Problem: find the pressure for which the calculated lattice parameter c of ZnCdPbO3 (P4mm) lies within 0.05 Å of 10.61 Å. Method: r2SCAN+rVV10, in VASP. Only the following settings are available for runs: 0, 1.5, 3 and 6 GPa.

The first run, at 0 GPa, gives 11.56 Å. Our current result is too high. We know that pressure usually shortens the lattice parameters, and this tells us to move to 1.5 GPa. There the value is 11.21 Å. Drawing a straight line through the last two results, we expect the target near 4.1 GPa. We run at 3 GPa, the closest setting available, and obtain 10.95 Å. If the value changes linearly, the target lies at about 5.0 GPa. So we take 6 GPa, the nearest setting, and find 10.58 Å. Since this is within the tolerance, the search is finished after four runs.